For GaAuTe2 (R3m), the share of Ga replaced by Al is to be found at which the lattice parameter c equals 7.4827 Å within 0.0008 Å. To this end, a series of calculations is performed in GPAW with PBEsol. Runs were possible at 0, 33.3, 66.7 and 100 % only, and the discussion below is confined to these settings.

The search begins at 66.7 %, where the result is 7.4788 Å.

This value is below the target, and a single run does not reveal in which direction the setting should change. A second calculation is therefore made at 0 %, giving 7.4827 Å. This lies within the tolerance, and the search therefore ends after two runs.